Selecting from crystals that contain hafnium by effective hole mass

Task: among 15 crystals that contain hafnium, find one whose effective hole mass is 1.244 mₑ, within 0.060 mₑ. Candidates are computed one after another. We use PBE in CP2K. The band gaps below are taken from earlier calculations, one per candidate.

| candidate | structure | band gap (eV) |
|---|---|---|
| HfTiS4 | I4_1/amd | 1.07 |
| Y2HfTiO7 | Cm | 4.27 |
| Sr3HfTiSnO9 | Amm2 | 2.70 |
| Zr3HfO8 | Immm | 3.59 |
| SrHfS3 | cubic perovskite | 0.67 |
| Zr2HfTi2O10 | R-3m | 1.73 |
| HfNiSi | half-Heusler | 0.71 |
| Sr2HfPbO6 | Pmm2 | 0.68 |
| HfGeO4 | Pmn2_1 | 1.74 |
| HfZn2SiO6 | R3 | 3.31 |
| Hf5GeN8 | I-4 | 1.80 |
| ZrHfGe2O8 | Cm | 3.29 |
| Zr2HfTiO8 | Immm | 2.45 |
| Sr2HfTiO6 | P4/m | 2.36 |
| ZrHf3S8 | Pmm2 | 0.76 |

The choice rests on earlier results for crystals that contain hafnium. There, a larger band gap mostly comes with a larger effective hole mass.

The first calculation is for HfZn2SiO6. It yields 1.333 mₑ. Too high. The next candidate needs a smaller band gap. We take Sr3HfTiSnO9, at 2.70 eV. The result is 1.318 mₑ. The result lies above the target. So we move to a smaller band gap. Zr2HfTiO8, with 2.45 eV, gives 2.026 mₑ. Zr2HfTiO8 did not behave as expected. Its value moved away from the target. The band gap alone does not decide the result. We continue. Since the result lies above the target, the next candidate should have a smaller band gap. The crystal HfTiS4, with 1.07 eV, gives 0.954 mₑ. Draw a straight line through the last two points. It meets the target near a band gap of 1.44 eV. Zr2HfTi2O10 is closest, at 1.73 eV, and yields 0.734 mₑ. The value for Zr2HfTi2O10 moved further from the target. The tendency with band gap does not hold here. The search proceeds. Being too low, the value points to a larger band gap. Accordingly, Sr2HfTiO6 (2.36 eV) is calculated next, giving 1.236 mₑ. This crystal meets the target of 1.244 mₑ. The search stops here.